The search covers 13 films that contain tungsten and seeks an ionisation energy of 6.2 eV, within 0.2 eV. Each step is one PBEsol calculation in the unnamed plane-wave code. The band gap of each candidate is known from earlier calculations and listed below.

\begin{tabular}{lrrr}
\hline
candidate & crystal structure & film & band gap (eV) \\
\hline
WO3(100) & P4/ncc & 7.9 Å & 1.900 \\
TiWO5(100) & Pmn2\_1 & 9.4 Å & 0.994 \\
TiWO4(100) & Imm2 & 8.0 Å & 0.209 \\
SrW2O6(010) & C2/m & 8.8 Å & 1.552 \\
WMoSi2C4(11-20) & P3m1 & 4.6 Å & 0.170 \\
RuWO4(001) & P-42\_1m & 5.7 Å & 0.404 \\
CuWO4(001) & P2/c & 5.0 Å & 0.231 \\
Ta2WMoN4(010) & Cm & 6.1 Å & 0.191 \\
TiWSi2Ge2(110) & F222 & 4.1 Å & 0.000 \\
AlWO4(110) & C2/m & 9.7 Å & 1.012 \\
WSiC2(11-20) & P6\_3mc & 6.2 Å & 0.175 \\
WSiO4(110) & I4\_1md & 8.7 Å & 0.343 \\
WTeO6(10-10) & R-3 & 7.3 Å & 1.047 \\
\hline
\end{tabular}

The choice uses a trend from earlier results for films that contain tungsten: where the band gap is larger, the ionisation energy is mostly higher.

1. First candidate: WMoSi2C4(11-20), with 4.9 eV.
2. Since the value is too low, the next candidate has a larger band gap: WTeO6(10-10), with 1.047 eV. Result: 7.9 eV.
3. A straight line through the last two results puts the target at a band gap of about 0.550 eV. Of those left, RuWO4(001) (0.404 eV) is nearest and gives 5.3 eV.
4. The result is below the target. A larger band gap is needed, so AlWO4(110) (1.012 eV) comes next and gives 5.4 eV.

After four runs, the search ends without a match. The results so far and the rule that guided the search put the wanted band gap between 1.012 eV and 1.047 eV, but no untried candidate falls in that range. The closest result was that of AlWO4(110), at 5.4 eV.